**Selecting from crystals of three elements by maximum zone-centre phonon frequency without LO shift**

Goal: a maximum zone-centre phonon frequency without LO shift of 278.3 cm⁻¹ (tolerance 20.0 cm⁻¹) among 10 crystals of three elements. Method: PET-OMat-S+D3(BJ) in UPET, one candidate per run.

For every candidate, the mean atomic mass was known beforehand. It is listed below.

```
candidate         mean atomic mass (u)
TaNb2Bi3 (Cm)                      166
GaInTe2 (P-6m2)                    110
Ga2TeS2 (I4_1md)                    66
TaNb2Sb3 (Cm)                      122
V2Cd2O7 (Fd-3m)                     40
Si3Ge6Sn5 (R3m)                     80
Al4Sb3As (R3m)                      69
ScB6N7 (Fmm2)                       15
Ba3Se2S (P-6m2)                    100
Sb4Te5S (Pm)                       116
```

Among crystals of three elements, earlier results indicate that a higher mean atomic mass usually comes with a lower maximum zone-centre phonon frequency without LO shift. This tells me which candidate to try.

Starting candidate: ScB6N7, result 1506.2 cm⁻¹. The result is above the target. Next came TaNb2Sb3, with a higher mean atomic mass of 122 u, which gave 250.5 cm⁻¹. A straight line through the last two results puts the target at a mean atomic mass of about 120 u. Of the remaining candidates, Sb4Te5S comes nearest (116 u), and it gave 217.9 cm⁻¹. The result for Sb4Te5S moved away from the target, against the rule of thumb, so mean atomic mass alone does not settle the matter. I continued the search. Since the value falls short of the target, I took GaInTe2, whose mean atomic mass is lower at 110 u. The result was 268.8 cm⁻¹. The calculation for GaInTe2 gave 268.8 cm⁻¹, which meets the target of 278.3 cm⁻¹. The search took four runs.